### Locating a wanted change in volume per atom among bismuth-doped crystals that contain sulfur

This entry identifies which of 8 bismuth-doped crystals that contain sulfur has a change in volume per atom of 0.5 %, within 0.1 %. It calculates the change in volume per atom for one candidate at a time with GFN1-xTB in tblite. Earlier calculations provide the distance to the site's neighbours of every candidate. The table shows these values.

| candidate | crystal structure | defect | mean distance to neighbours (Å) |
|---|---|---|---|
| Be4Se3S | P-43m | Bi-doped, cell of 32 atoms | 2.43 |
| W3MoSe5S3 | P3m1 | Bi-doped, cell of 36 atoms | 3.00 |
| NbW2MoS8 | P3m1 | Bi-doped, cell of 36 atoms | 2.64 |
| W2Mo2Se7S | P3m1 | Bi-doped, cell of 36 atoms | 2.73 |
| WSeS | P-6m2 | Bi-doped, cell of 24 atoms | 2.59 |
| WMo3Se7S | P3m1 | Bi-doped, cell of 36 atoms | 3.05 |
| TiS2 | I4_1/amd | Bi-doped, cell of 24 atoms | 2.56 |
| WMoSe3S | P3m1 | Bi-doped, cell of 24 atoms | 2.99 |

The search relies on a trend from earlier results for bismuth-doped crystals that contain sulfur: where the distance to the site's neighbours is larger, the change in volume per atom is mostly smaller.

The first result, for Bi-doped TiS2, is 2.6 %. The value is too high, so Bi-doped W2Mo2Se7S, with a larger distance to the site's neighbours of 2.73 Å, comes next and gives 3.3 %. Contrary to the rule of thumb, the value for Bi-doped W2Mo2Se7S lies further from the target, so other factors besides the distance to the site's neighbours play a part. Since the value lies above the target, the search picks Bi-doped WMo3Se7S, whose distance to the site's neighbours of 3.05 Å is larger. It gives 0.2 %. The last two results, joined by a straight line, point to a distance to the site's neighbours of about 3.02 Å. Bi-doped W3MoSe5S3 (3.00 Å) lies nearest and gives 0.5 %. The search ends here, after four runs, with this crystal as the answer.